**HfWMoN3 (Imm2): setting the lattice parameter c by means of pressure**

The pressure is varied until the lattice parameter c of HfWMoN3 (Imm2) equals 11.805 Å to within 0.003 Å. Each run is a calculation with r2SCAN in the unnamed plane-wave code. The set of admissible settings is restricted to 0, 2.5, 5 and 7.5 GPa.

At 0 GPa, the starting point, the calculation returns 11.830 Å. With the value too high, the relation that pressure usually shortens the lattice parameters determines the side on which to continue. The run at 5 GPa returns 11.783 Å. A straight line through the last two runs reaches the target at about 2.7 GPa. The nearest available setting is 2.5 GPa, which gives 11.806 Å. This result is within the tolerance, and the search ends after three runs.

The following table records every run described above, in the order of execution.

| pressure (GPa) | c (Å) |
|---|---|
| 0 | 11.830 |
| 5 | 11.783 |
| 2.5 | 11.806 |